Using VASP with PBEsol, we search for the pressure that gives ZnCrFeHg (P4mm) a lattice parameter a of 3.0929 Å, accepting any result within 0.0020 Å of this value. The setup permits computations at 0, 2, 4, 6 and 8 GPa, and no further settings are included in the series.

Starting at 0 GPa, we obtain 3.1054 Å. As the current result is too high and pressure usually shortens the lattice parameters, the search continues on the side this indicates, with 2 GPa. That run gives 3.0924 Å. Since this falls inside the tolerance, the search ends, after two runs in total. If the runs are interpolated, the setting at which the value is exactly 3.0929 Å comes to about 1.92 GPa.